Suppose we need an electron affinity of 4.01 eV, within 0.04 eV, and have 10 films with (11-20) faces to choose from. Using PBEsol in GPAW 26.7.0 with local orbitals, we calculate the electron affinity of one candidate after another. The structures used here come from an earlier relaxation with r2SCAN, a different method.

Here is the band gap of each candidate, as found in earlier calculations.

```
candidate          crystal structure             film  band gap (eV)
MgHgSe2(11-20)                   R3m           10.7 Å            1.1
SrGaSiH(11-20)                  P3m1            8.3 Å            0.5
Si2GeSnC2(11-20)                P3m1            3.5 Å            0.9
SiGeSn2(11-20)                  P3m1  6.3 Å, H-capped            1.6
Si2Ge2SnC(11-20)                P3m1            3.8 Å            0.6
YTeCl(11-20)                  P6_3mc            8.5 Å            1.8
Ge5C(11-20)                     P3m1            3.8 Å            0.4
HgCdTe2(11-20)                  P3m1            9.2 Å            1.2
GeSn2Te2Se(11-20)               P3m1            8.5 Å            0.8
Li2HCl(11-20)                   R-3m           11.6 Å            3.6
```

We can use a trend from earlier results: in films with (11-20) faces, a larger band gap usually comes with a smaller electron affinity.

First comes Si2GeSnC2(11-20): 4.08 eV. This lies above the target. A crystal with a larger band gap comes next, namely HgCdTe2(11-20) (1.2 eV), and the result is 4.03 eV. This is the crystal we were looking for.